# The bulk modulus of crystals that contain vanadium and the search for a target value

Sought: a crystal among 11 crystals that contain vanadium with a bulk modulus of 228.71 GPa, to within 4.00 GPa. Calculations use PET-OMat-S in UPET, one candidate after another.

Earlier calculations give the formation energy of each candidate, as listed below.

| candidate | structure | formation energy (eV/atom) |
|---|---|---|
| TiVW2N2 | C222 | -0.60 |
| VMoGe4 | Cmme | -0.13 |
| Nb3V3Mn2 | R3m | -0.05 |
| Zr2VCN2 | P-3m1 | -1.20 |
| VCrN2 | P6_3/mmc | -0.90 |
| Hf2VC3 | P2_1/m | -0.75 |
| V3Mo5 | Im-3m | -0.11 |
| HfTi2VSi4 | Pmmm | -0.42 |
| Ti2VSiC4 | P3m1 | -0.08 |
| ScHf2V | Pmm2 | 0.22 |
| V2Ni5Pd5 | Pmmm | -0.15 |

Earlier results for crystals that contain vanadium link formation energy and bulk modulus: where the formation energy is higher, the bulk modulus is mostly lower. This rule guides the search. The first calculation, for HfTi2VSi4, gives 133.12 GPa. The value falls short, so the next candidate has a lower formation energy: Zr2VCN2 (-1.20 eV/atom), giving 225.46 GPa. This crystal meets the target within the tolerance, which ends the search.